I want to find the biaxial strain in the (0001) plane at which TaWSe2S2 (P3m1) has a mean nearest-neighbour distance of 2.4890 Å, within 0.0006 Å. For this, I run r2SCAN+D3(BJ) calculations in VASP. The protocol allows runs at -0.5, 0, +0.5 and +1 % and at no other settings.

The first run, at +0.5 %, gives 2.4927 Å.

The last run left the value too high. Given that stretching a crystal usually moves its atoms apart, the next setting should be -0.5 %. With it I get 2.4851 Å.

The linear estimate from the last two runs is about +0.01 %. The closest setting is 0 %. It gives 2.4888 Å.

This meets the target of 2.4890 Å: at 0 %, the value is 2.4888 Å. The search took three runs.

The table below lists all runs described above, in the order in which I made them.

```
strain (%)  mean nearest-neighbour distance (Å)
0.5                                      2.4927
-0.5                                     2.4851
0                                        2.4888
```